At which biaxial strain in the (001) plane does the static permittivity of Rb2BrCl (P4/mmm) reach 8.68, within 0.20? Calculations with PBE in Quantum ESPRESSO answer this. Calculations can be done for -1.5, 0, +1.5 and +3 % and for no other setting.

The search begins with a run at 0 %, which gives 9.58. The value is above the target. The direction is not yet known, so a second run follows at +1.5 %. It gives 11.04.

Drawing a straight line through the last two results gives about −0.9 %. The nearest setting we can use is −1.5 %. There the value is 8.60. This falls within the tolerance of the target value, 8.68. The search ends after three runs.

The runs appear below in the order in which they were carried out.

\begin{tabular}{lr}
\hline
strain (\%) & static relative permittivity \\
\hline
0 & 9.58 \\
1.5 & 11.04 \\
-1.5 & 8.60 \\
\hline
\end{tabular}